At which strain along [001] under uniaxial stress does the volume per atom of Al4SbAs3 (P-43m) reach 25.30 Å³, within 0.03 Å³? This section answers the question with PBE calculations in VASP. Calculations are available only at -3, -1.5, 0, +1.5 and +3 %.

The search starts at -1.5 %, where the result is 25.00 Å³. It is known that stretching a crystal usually gives it more volume. Given a result that is too low, the search continued with 0 %, which gave 25.14 Å³. From a linear estimate through the last two points, the target lies at about +1.7 %. The next run therefore uses +1.5 % and gives 25.28 Å³. This meets the target 25.30 Å³ within the tolerance, and no further run is needed.